Here the search is over 12 crystals that contain cadmium for an elastic constant C11 of 57.1 GPa, allowing 8.0 GPa. The calculations are done one at a time with SevenNet-l3i5+D3(BJ) in SevenNet. From earlier calculations, the mean nearest-neighbour distance of each candidate is already known:

<table>
<tr><th>candidate</th><th>mean nearest-neighbour distance (Å)</th></tr>
<tr><td>CdSe (wurtzite)</td><td>2.65</td></tr>
<tr><td>MgHf2CdO6 (R3)</td><td>2.07</td></tr>
<tr><td>Al2Cd2Se5 (P-3m1)</td><td>2.50</td></tr>
<tr><td>CdS (P6_3mc)</td><td>2.54</td></tr>
<tr><td>CdSnO3 (R32)</td><td>2.13</td></tr>
<tr><td>KCdHCO3 (P-6m2)</td><td>1.66</td></tr>
<tr><td>CdS (wurtzite)</td><td>2.54</td></tr>
<tr><td>CdTe (wurtzite)</td><td>2.83</td></tr>
<tr><td>Zn4Cd3Se3S4 (R3m)</td><td>2.42</td></tr>
<tr><td>LiCd5O3F5 (R3m)</td><td>2.15</td></tr>
<tr><td>CdHgS2 (P3m1)</td><td>2.55</td></tr>
<tr><td>Cd2GeSnO6 (R3)</td><td>2.00</td></tr>
</table>

To choose the next candidate, it helps that for crystals that contain cadmium a larger mean nearest-neighbour distance has mostly gone with a lower elastic constant C11 in earlier results.

First up is CdS (wurtzite), and its elastic constant C11 is 75.4 GPa.

Since the result is too high, I moved to a crystal with a larger mean nearest-neighbour distance, namely CdSe (2.65 Å), which gives 65.2 GPa.

From a straight line through the two most recent results, the target should sit at a mean nearest-neighbour distance of about 2.74 Å. The best match left is CdTe at 2.83 Å, giving 53.6 GPa.

This crystal matches the target within tolerance, which ends the search.